### Steering ZnCdSe2 (R3m) towards a target band gap through the biaxial strain in the (0001) plane

At what biaxial strain in the (0001) plane does the band gap of ZnCdSe2 (R3m) reach 1.46 eV, to within 0.01 eV? Calculations with HSE06@PBE in GPAW 26.7.0 answer the question. The crystal structures had already been relaxed with PBEsol before these calculations were made. The choice is limited, as the calculations can be carried out only at 0, +1, +2 and +3 %.

A first calculation at 0 % comes out at 1.60 eV. The search began at an extreme setting, and the result came out too high. That leaves settings on one side only. Trying +2 % next gives 1.58 eV.

The direction was right but the step too short, so the next run goes further, to +3 %, and yields 1.46 eV. That is within the tolerance, so the search stops here.